**Finding the strain along [0001] under uniaxial stress that gives TiS (WC type) a target transverse strain**

Here I determine, with PBEsol calculations in VASP, the strain along [0001] under uniaxial stress at which TiS (WC type) has a transverse strain of −0.554 % within 0.060 %. My calculations cover -2, -1, +1 and +2 % and nothing else.

The first run, at −1 %, gives 0.297 %. The last result was too high. Since a crystal that is stretched in one direction usually shrinks across it, the target lies toward +2 %, and that run gave −0.585 %. It meets the target of −0.554 % within the tolerance, so I made no further runs.